**Tuning the mean nearest-neighbour distance of HfFeGe (P-62m) by biaxial strain in the (10-10) plane**

The question was at which biaxial strain in the (10-10) plane the mean nearest-neighbour distance of HfFeGe (P-62m) reaches 2.514 Å, within 0.002 Å. We answered it with PET-MAD-S 1.6 calculations in UPET. The possible settings were -3, -2, -1 and 0 %, and runs were restricted to these.

A first run was made at 0 % and gave 2.528 Å. Because stretching a crystal usually moves its atoms apart and the last result was too high, the next setting followed directly: -2 %. Its run gave 2.498 Å. A linear estimate from the last two runs gave about -0.9 %. At -1 %, the nearest available setting, the result was 2.513 Å. The value was within the tolerance, so we stopped after three runs.

All runs described above are listed below in the order in which they were made.

| strain (%) | mean nearest-neighbour distance (Å) |
|---|---|
| 0 | 2.528 |
| -2 | 2.498 |
| -1 | 2.513 |